Looking among 12 crystals that contain aluminium for a shear modulus of 22.47 GPa within 3.00 GPa. Shear modulus is calculated for one candidate at a time, with MACE-MPA-0 in MACE.

The table gives the formation energy of each candidate, taken from earlier calculations.

| candidate | formation energy (eV/atom) |
|---|---|
| AlIn2P2N (P3m1) | -0.17 |
| AlGaTlP3 (Imm2) | -0.27 |
| LuYAl2O6 (Imm2) | -3.45 |
| Al2B4PN5 (C222) | -0.72 |
| Al2GaBSb4 (Pmm2) | 0.06 |
| ScAl2GaN4 (P3m1) | -1.22 |
| Al3NiPtRh (Amm2) | -0.89 |
| Al5SbAs5P (Cm) | -0.36 |
| Sc2Al3InN6 (P1) | -1.23 |
| NbMnAlCo (F-43m) | -0.35 |
| AlIn2P2N (Pm) | -0.23 |
| Al2SbAs (Cm) | -0.30 |

Earlier results for crystals that contain aluminium show that those with a higher formation energy mostly have a lower shear modulus. This guides the choice.

The first candidate, Sc2Al3InN6, gives 63.89 GPa.

This is too high, so a crystal with a higher formation energy is taken next: Al2GaBSb4, whose formation energy is 0.06 eV/atom. It gives 23.80 GPa.

This crystal lies within tolerance of the target, and the search is complete.